At what biaxial strain in the (0001) plane does the mean nearest-neighbour distance of AgSbTeSe (P3m1) reach 2.9527 Å, within 0.0020 Å? To be settled by PBE calculations in CP2K 2026.2. Possible settings for the runs: -2, -1, 0, +1 and +2 % only.

Began at 0 % and got 2.9622 Å. As the value is too high and stretching a crystal usually moves its atoms apart, the search moves to -2 %. This gives 2.9431 Å. Drawing a straight line through the last two points puts the target near -1.0 %. The closest setting on offer is -1 %. Result: 2.9524 Å. Inside the tolerance, so search finished. Total: three runs.